### Pressure needed for a given volume per atom in Zr3HfO8 (P4/mmm)

The volume per atom of Zr3HfO8 (P4/mmm) is to be brought to 10.675 Å³, within 0.010 Å³, by varying the pressure. Each run is an r2SCAN calculation in VASP 6.6.1. Runs are possible only at the following settings: 0, 1.5, 3, 4.5 and 6 GPa.

A first run at 0 GPa yields 10.906 Å³. The result so far is too high. As pressure lowers the volume per atom, the search moves to 3 GPa, which yields 10.785 Å³. The last two runs give a linear estimate of about 5.7 GPa. At 6 GPa, the nearest available setting, the result is 10.671 Å³. The result is close enough to 10.675 Å³, and the search is complete after three runs.

All runs described above, in the order they were made:

| pressure (GPa) | volume per atom (Å³) |
|---|---|
| 0 | 10.906 |
| 3 | 10.785 |
| 6 | 10.671 |